### Which of the crystals that contain silicon has the wanted band gap

The target was a band gap of 2.420 eV, within 0.200 eV. The candidates were 11 crystals that contain silicon. I calculated one at a time, with revPBE in Quantum ESPRESSO. I didn't relax the structures with the method used here. They had been relaxed with PBEsol beforehand.

For guidance I used the mean atomic mass, which is known for all of them:

```
candidate      structure  mean atomic mass (u)
TiSi2O6               C2                    22
SiGe5N8             R-3m                    36
Co2Pt2Si3Ge           Pm                    83
Hf2SiSnO8          I-4m2                    53
HfNb2Si3            Cmmm                    75
SiO2            P4_12_12                    20
TiPtSi2             Pmmm                    75
NbSi2             P6_222                    50
TaNb2Co3SiGe2       Amm2                    80
Y2Si2O7             C2/m                    31
Si3Ge                R3m                    39
```

For crystals that contain silicon, earlier results show a clear trend. A higher mean atomic mass usually means a smaller band gap. So I picked candidates with that in mind.

First up was HfNb2Si3. The result was 0.000 eV. That falls short. A crystal with a lower mean atomic mass should help, so I ran NbSi2, whose mean atomic mass is 50 u. It gave 0.000 eV. The value was too low, so the next candidate needed a lower mean atomic mass. TiSi2O6 has 22 u. Its result was 4.320 eV. A linear estimate from the last two results points to a mean atomic mass near 34 u. The closest remaining candidate is SiGe5N8 (36 u). The result was 2.324 eV. This one fits, so I stopped here.